For CaMg2CdSe4 (Cm), the biaxial strain in the (001) plane was sought at which the band gap equalled 1.77 eV to within 0.01 eV. The runs used PBE+D3(BJ) in GPAW 26.7.0. The crystal structures had been relaxed with r2SCAN before these calculations. Calculations could be carried out only at 0, +1, +2 and +3 %.

The first run, at 0 %, gave 1.96 eV. A value that was too high came from the first run, which had used the setting at the end of the range. The search therefore continued with +2 % on the only side left, and this run gave 1.86 eV.

Following a straight line through the last two points, the target was expected at about +3.8 %. The next run, at +3 %, gave 1.77 eV. This was within the tolerance of the target, and the search ended after three runs.